Setting the transverse strain of ScInN2 (P4/mmm) by adjusting the strain along [001] under uniaxial stress

This page records a search for the strain along [001] under uniaxial stress at which the transverse strain of ScInN2 (P4/mmm) comes to 0.20 %, with a tolerance of 0.04 %. All runs use PBEsol in GPAW 26.7.0. The runs are restricted to -1.5, -0.75, +0.75 and +1.5 %. No other settings can be used.

At +0.75 %, the first value obtained is -0.20 %. As a crystal that is stretched in one direction usually shrinks across it, and the result so far is too low, -0.75 % is tried next. It yields 0.21 %.

This meets the target of 0.20 % within the tolerance, so no further runs are needed. An interpolation between the runs puts exactly 0.20 % at roughly -0.713 %.